**Finding a crystal with a given volume per atom among crystals of three elements**

Which of 11 crystals of three elements has a volume per atom of 15.6 Å³, within 0.8 Å³? I calculate the volume per atom with PBE in VASP, one candidate at a time. The mean atomic mass of all candidates is known beforehand. It is given in the following table.

| candidate | mean atomic mass (u) |
|---|---|
| HfTi3O8 (Cmmm) | 37.51 |
| PbTeS4 (Cmmm) | 77.17 |
| ScSb3S (Pm-3m) | 88.46 |
| Y2Be2Pb (P4/mmm) | 80.61 |
| LiBH3 (Cm) | 4.15 |
| MgAl2Cl2 (P-3m1) | 29.83 |
| Sr4Ta2O (P4mm) | 104.05 |
| Ga3AsP2 (P-4m2) | 57.67 |
| Sc2GaP3 (P-6m2) | 42.09 |
| ZnBeSe (P1) | 51.12 |
| LuBeSi4 (P-3m1) | 49.39 |

For crystals of three elements, earlier results link a higher mean atomic mass to a larger volume per atom in most cases. I pick candidates with this in mind.

1. I start with Ga3AsP2, which gives 21.8 Å³.
2. Too high, so I move to a lower mean atomic mass and pick HfTi3O8 (37.51 u). The result is 9.8 Å³.
3. A straight line through the last two results puts the target at a mean atomic mass of about 47.25 u. Of the candidates left, LuBeSi4 comes nearest, with 49.39 u, and it gives 15.8 Å³.

That matches the target of 15.6 Å³ within the tolerance, and I stop after three runs.